## Screening crystals of space group R-3m by band gap

To identify, among 10 crystals of space group R-3m, a crystal with a band gap of 0.67 eV to within 0.03 eV, LDA calculations in GPAW are carried out for one candidate after another. The calculations start from structures that had been relaxed with HSE06+D3. Each candidate's mean atomic mass is known from the outset and appears in the table that follows.

```
candidate  mean atomic mass (u)
HfS2                         81
ZrHf3S8                      74
GaS                          51
InS                          73
SnS2                         61
PdPt3S8                      79
ZrS2                         52
Bi2Se2S                     122
GaTe                         99
Zr3HfS8                      59
```

Earlier results for crystals of space group R-3m show that those with a higher mean atomic mass mostly have a smaller band gap, and this guides the choice of candidate. First in line is PdPt3S8, with a calculated band gap of 0.47 eV. The value lies below the target, and SnS2, whose mean atomic mass of 61 u is lower, is tried next. The result is 1.08 eV. Joining the last two results by a straight line suggests a mean atomic mass near 73 u. Among those left, InS (73 u) is the nearest and gives 0.63 eV. After three runs, the search ends without a match. The rule that guided it, together with the values obtained, points to a mean atomic mass between 61 u and 73 u for a target of 0.67 eV, but no candidate left untried lies in that range. Of the crystals computed, InS came closest, with 0.63 eV.